# Which of the crystals of space group Cm has the wanted maximum zone-centre phonon frequency without LO shift

The task is to find, among 9 crystals of space group Cm, a crystal with a maximum zone-centre phonon frequency without LO shift of 390.59 cm⁻¹, give or take 20.00 cm⁻¹. We compute the candidates one by one with PET-OMAD-S in UPET.

Here is the mean nearest-neighbour distance of each candidate, taken from earlier calculations.

| candidate | mean nearest-neighbour distance (Å) |
|---|---|
| Si3SnC4 | 1.80 |
| Zn2Be2Te3S | 2.33 |
| Zn2CdSe2S | 2.40 |
| Cd6HgTe6Se | 2.76 |
| Al7Sb4As3 | 2.53 |
| Ga2In3As5 | 2.53 |
| Si4Ge3SnC2 | 2.08 |
| Ga4InAs2P3 | 2.39 |
| Bi3SbTe3Se3 | 2.93 |

Among crystals of space group Cm, mean nearest-neighbour distance and maximum zone-centre phonon frequency without LO shift mostly move in opposite directions: a larger mean nearest-neighbour distance tends to mean a lower maximum zone-centre phonon frequency without LO shift. This guides our choice.

The search begins with Si4Ge3SnC2. The result is 729.44 cm⁻¹.

Too high. Next is Zn2CdSe2S, whose mean nearest-neighbour distance is larger, at 2.40 Å. The result is 298.94 cm⁻¹.

A line through the last two points suggests a mean nearest-neighbour distance of roughly 2.33 Å. Among those left, Zn2Be2Te3S is closest at 2.33 Å and gives 546.57 cm⁻¹.

The linear estimate is a mean nearest-neighbour distance of about 2.37 Å. The closest remaining candidate is Ga4InAs2P3, at 2.39 Å, which gives 359.50 cm⁻¹.

No crystal was found. The wanted mean nearest-neighbour distance should fall between 2.33 Å and 2.39 Å, going by the results and the rule behind the search. None of the remaining candidates falls there. Ga4InAs2P3 came closest, with 359.50 cm⁻¹. The target was 390.59 cm⁻¹.